Which of the crystals of space group Cm has the wanted band gap: work so far

This search covers 11 crystals of space group Cm. The aim is a band gap of 1.45 eV, with a tolerance of 0.06 eV, and the band gap is computed with LDA in SIESTA for one candidate at a time. Before these calculations, the structures had already been relaxed with rev-vdW-DF2. The mean atomic mass is already known for each candidate and is listed in the table below.

<table>
<tr><th>candidate</th><th>mean atomic mass (u)</th></tr>
<tr><td>Sb4Te3S3</td><td>96.60</td></tr>
<tr><td>SrSn3O4</td><td>63.47</td></tr>
<tr><td>B5SbN6</td><td>21.65</td></tr>
<tr><td>TiMoSnTe6</td><td>114.24</td></tr>
<tr><td>MnBePCl</td><td>32.59</td></tr>
<tr><td>MgSnO2</td><td>43.75</td></tr>
<tr><td>Ge2BiSb3Te8</td><td>124.31</td></tr>
<tr><td>ZnGeSn2O4</td><td>54.93</td></tr>
<tr><td>GaBi2SbTe6</td><td>137.50</td></tr>
<tr><td>GePbO2</td><td>77.96</td></tr>
<tr><td>GeBiSbTe4</td><td>130.54</td></tr>
</table>

For crystals of space group Cm, previous results suggest that the mean atomic mass and the band gap tend to move in opposite directions: a higher mean atomic mass mostly means a smaller band gap. The search makes use of this. For the first candidate, B5SbN6, the result is 2.76 eV. That is too high, so the next candidate should have a higher mean atomic mass. We chose GePbO2, whose mean atomic mass is 77.96 u, and it gives 1.43 eV. This crystal is the one we were looking for, so the search stops here.